Target: a density of 6.9 g/cm³ for Ga3In2N5 (R3m), within 0.1 g/cm³. Calculations with PBEsol in VASP 6.6.1 search over biaxial strain in the (0001) plane. The search is limited to runs at -3.6, -2.4, -1.2 and 0 %.

Run one: 0 %, with 6.5 g/cm³. The current value is too low. As stretching a crystal usually lowers its density, the search steps to -2.4 % and obtains 6.7 g/cm³.

The step helped but fell short. A run further on, at -3.6 %, yields 6.9 g/cm³. That meets the target of 6.9 g/cm³ within tolerance. The search stops here, after three runs.